Calculations in UPET with PET-OMAD-S give the transverse speed of sound of one candidate at a time. The search covers 9 crystals of space group Fmmm that contain tungsten. The target is 2.126 km/s, within 0.090 km/s.

Each candidate has a known volume per atom. These values come from earlier calculations and are listed below.

```
candidate  volume per atom (Å³)
Mg3W2                      17.3
TaW2                       16.3
W2MoSi6                    13.3
Nb3W2                      16.8
NbW2Si6                    13.7
VW2                        14.9
TaW2Si6                    13.7
Ti2W5                      15.7
VW2Si6                     13.1
```

Earlier results for crystals of space group Fmmm that contain tungsten show a trend. Those with a larger volume per atom mostly have a lower transverse speed of sound. This guides the choice.

1. Candidate one is VW2. Its calculated transverse speed of sound is 2.487 km/s.
2. Too high. We move to a larger volume per atom and pick Ti2W5 (15.7 Å³). The result is 2.227 km/s.
3. The linear estimate is a volume per atom of about 16.0 Å³. Nearest among the rest is TaW2, with 16.3 Å³. Its result is 2.200 km/s.

The result matches 2.126 km/s within the tolerance. The search among the crystals stops here.